**Finding the share of Se replaced by Te that gives CdSe (zinc blende) a target lattice parameter a**

We determine, through calculations with PBE in GPAW 26.7.0, the share of Se replaced by Te at which the lattice parameter a of CdSe (zinc blende) equals 6.3345 Å within 0.0200 Å. Runs were possible at 0, 25, 50, 75 and 100 % and at no other settings, which limits the question to these points.

We begin at 25 %, which yields 6.2877 Å. The value is too low. Because one run cannot indicate the direction, a second one at 50 % is needed, and it gives 6.3907 Å. The search ended without a match. The target of 6.3345 Å lies between the results for 25 % and 50 %, which are adjacent among the available settings, yet both miss it by more than the tolerance. The nearest result is 6.2877 Å, for 25 %, and linear interpolation places the target at about 36 %.